Goal: find the strain along [001] under uniaxial stress at which the volume per atom of Si2GeP4 (P2_1/m) reaches 22.47 Å³, within 0.02 Å³. Calculations with r2SCAN in GPAW. The available settings are 0, +1.5, +3 and +4.5 %, and no others can be run.

First run at 0 % gives 22.25 Å³. Current result: too low. Because stretching a crystal usually gives it more volume, +1.5 % is the setting to try next. The run gives 22.35 Å³. A straight line through the last two runs reaches the target near +3.3 %. Nearest available setting +3 % gives 22.46 Å³. The target is met within tolerance after three runs. No further runs.